We searched 9 crystals that contain caesium for an effective electron mass of 0.100 mₑ within 0.020 mₑ, calculating one candidate at a time with SCAN in GPAW. Relaxation of the structures was done earlier with r2SCAN.

The table lists the band gap of each candidate, taken from earlier calculations.

| candidate | structure | band gap (eV) |
|---|---|---|
| CsPbI3 | cubic perovskite | 1.56 |
| Cs2SnBr6 | Fm-3m | 1.78 |
| CsAlS2 | C2/c | 4.05 |
| Cs2GeH6 | Fm-3m | 1.90 |
| CsGeI3 | cubic perovskite | 0.55 |
| CsSnI3 | cubic perovskite | 0.45 |
| Cs2SnCl6 | Fm-3m | 3.15 |
| Cs2SnF6 | Fm-3m | 6.65 |
| Cs2AlGaS4 | C2 | 3.74 |

For crystals that contain caesium, earlier results mostly pair a larger band gap with a larger effective electron mass, and this guides the search. The first candidate is Cs2SnCl6, with an effective electron mass of 0.606 mₑ. Since the value is too high, we pick CsSnI3 with its smaller band gap (0.45 eV) and obtain 0.087 mₑ. That matches 0.100 mₑ within tolerance, and this crystal is the one looked for, found after two runs.